This search finds the pressure that brings the lattice parameter a of Bi (R-3m) to 4.498 Å, with a tolerance of 0.009 Å. All runs were done with SevenNet-l3i5 in SevenNet 0.13.0. Keep in mind that the calculations are available at 0, 1.5, 3, 4.5 and 6 GPa and at no other settings.

A first calculation at 0 GPa returns 4.589 Å. At this point the result is too high. It is known that pressure usually shortens the lattice parameters. Following that, the next run uses 1.5 GPa, and the value there is 4.542 Å. Fitting a straight line to the last two runs gives about 2.9 GPa. The nearest available setting, 3 GPa, yields 4.501 Å. That meets the target within the tolerance, which ends the search after three runs.